# Effective electron mass of Sc2SiGeO7 (Cm) as a function of biaxial strain in the (001) plane

We sought the biaxial strain in the (001) plane at which the effective electron mass of Sc2SiGeO7 (Cm) reaches 2.195 mₑ within 0.010 mₑ, using r2SCAN+rVV10 calculations in the unnamed code. Calculations are available only at the following settings: -1.6, -0.8, 0, +0.8 and +1.6 %.

The first setting, +1.6 %, gives a value of 2.066 mₑ. The first run used the extreme setting and returned a value that was too low. This left settings on a single side of it, of which 0 % was tried next. The result was 2.117 mₑ. A straight line through the last two runs reaches the target at about -2.45 %. The nearest available setting, -1.6 %, gives 2.303 mₑ. The straight line through the last two points meets the target at roughly -0.67 %. We therefore ran -0.8 %, the nearest available setting, and obtained 2.188 mₑ. The tolerance is thus satisfied, and the search terminates after four runs.